Matching a wanted band gap within crystals that contain zinc

Which of 10 crystals that contain zinc has a band gap of 4.227 eV, within 0.070 eV? We calculate the band gap for one candidate at a time with AM05+U in VASP 6.6.1. All calculations use structures relaxed beforehand with r2SCAN.

For all candidates, the mean atomic mass is available beforehand, as listed below.

| candidate | structure | mean atomic mass (u) |
|---|---|---|
| Mg2ZnNiO4 | Pm | 29.58 |
| Zn2CdS3 | I-4m2 | 56.56 |
| Zn3Cd2Se2S3 | R3m | 67.51 |
| ZnHg3Se4 | Cm | 122.88 |
| Mg4Zn3NiO8 | P3m1 | 30.00 |
| Zn3HgSe4 | Cm | 89.08 |
| ZnSe | wurtzite | 72.18 |
| Mg4ZnNi3O8 | P-6m2 | 29.17 |
| MgZnO2 | P3m1 | 30.42 |
| CaZnC2O6 | R-3 | 22.55 |

For crystals that contain zinc, earlier results indicate that the mean atomic mass and the band gap mostly move in opposite directions. The search therefore picks candidates by their mean atomic mass. The search begins with ZnHg3Se4. Its band gap comes out at 0.000 eV. To bring the result up toward the target, we choose a lower mean atomic mass: CaZnC2O6 with 22.55 u, giving 4.186 eV. This meets the target of 4.227 eV, and the search stops after two runs.